# Reaching a target volume per atom in SnO2 (rutile) by varying the biaxial strain in the (100) plane

The question addressed by these HSE06 calculations in VASP 6.6.1 is at which biaxial strain in the (100) plane the volume per atom of SnO2 (rutile) equals 11.99 Å³, within a tolerance of 0.01 Å³. Runs can be performed at -2.25, -1.5, -0.75 and 0 %, and at no settings in between.

The first run, at 0 %, gives 12.05 Å³.

At this point the result is too high. It is known that stretching a crystal usually gives it more volume. This points the search toward -1.5 %, where the value is 11.92 Å³.

From the last two runs, a linear estimate puts the target at about -0.69 %. The closest setting available is -0.75 %, and there the result is 11.99 Å³.

This is within the tolerance of the target, so the search ends here.